**CaZnAg (C2/m): the biaxial strain in the (001) plane required for a prescribed strain normal to the plane**

For CaZnAg (C2/m), we searched for the biaxial strain in the (001) plane yielding a strain normal to the plane of 1.59 % within 0.20 %, with each run calculated at the PET-OMAD-S level in UPET. Runs can be carried out only at -1.5, -0.75, +0.75 and +1.5 %, with no intermediate settings.

At +0.75 %, the initial run returns -0.76 %.
So far the value is too low. It is known that a crystal that is stretched in a plane usually gets thinner across it, and the search therefore continues with -1.5 %, for which we obtain 1.67 %.
The value is within the tolerance, which ends the search.